### Exercise: finding a wanted maximum zone-centre phonon frequency without LO shift among crystals of space group P4/mmm that contain zinc

We are given 10 crystals of space group P4/mmm that contain zinc. We look for one whose maximum zone-centre phonon frequency without LO shift equals 180.85 cm⁻¹ to within 3.00 cm⁻¹. Each candidate is calculated separately with PET-OMAD-S in UPET.

For each candidate, the mean nearest-neighbour distance is known from earlier work. We list them here.

| candidate | mean nearest-neighbour distance (Å) |
|---|---|
| La6MgZn | 3.4349 |
| ZnNiAu2 | 2.7050 |
| MgZn2Cu | 2.6017 |
| ZnAl7 | 2.8225 |
| KZn4As3 | 2.6332 |
| ZnAgPt2 | 2.6685 |
| ZnNiCu2 | 2.4998 |
| Zn4InAs3 | 2.6254 |
| ZnNi | 2.4855 |
| ZnCdPt2 | 2.6853 |

For crystals of space group P4/mmm that contain zinc, earlier results link the mean nearest-neighbour distance to the maximum zone-centre phonon frequency without LO shift. A larger mean nearest-neighbour distance mostly comes with a lower maximum zone-centre phonon frequency without LO shift. The search follows this trend.

The first candidate is ZnCdPt2. Its maximum zone-centre phonon frequency without LO shift comes out as 209.81 cm⁻¹. Too high. Next comes ZnAl7, with a larger mean nearest-neighbour distance of 2.8225 Å. It yields 303.15 cm⁻¹. The result for ZnAl7 moved away from the target. This goes against the rule of thumb. Clearly the mean nearest-neighbour distance is not all that counts. We continue the search. We are above the target. We therefore move to a larger mean nearest-neighbour distance. The candidate La6MgZn has 3.4349 Å and gives 180.05 cm⁻¹. That is close enough to 180.85 cm⁻¹. This crystal is our answer.